## Screening crystals of space group P4/nmm for a target density

Which of 13 crystals of space group P4/nmm has a density of 8.4 g/cm³, to within 0.3 g/cm³? Each candidate is calculated in turn with PBE in VASP 6.6.1.

The table below gives the known mean atomic mass of every candidate.

| candidate | mean atomic mass (u) |
|---|---|
| NbSb | 107.3 |
| PbH2 | 69.7 |
| P | 31.0 |
| LaCoPO | 61.2 |
| ZrF | 55.1 |
| MgCd2Se | 82.0 |
| Y2F3 | 47.0 |
| RbSnTe | 110.6 |
| IrF | 105.6 |
| AlO | 21.5 |
| RuSiCl | 54.9 |
| Mg3ZrN | 35.6 |
| ZrTaN | 95.4 |

For crystals of space group P4/nmm, previous results suggest that the density is mostly higher when the mean atomic mass is higher, and the candidates are chosen with this in mind.

Starting with AlO, the result is 2.8 g/cm³.

The value is below the target. The next candidate has a higher mean atomic mass: MgCd2Se, at 82.0 u, which gives 5.8 g/cm³.

As the result is too low, the search moves to a higher mean atomic mass, choosing NbSb (107.3 u). This gives 8.5 g/cm³.

NbSb meets the target with 8.5 g/cm³, after three runs.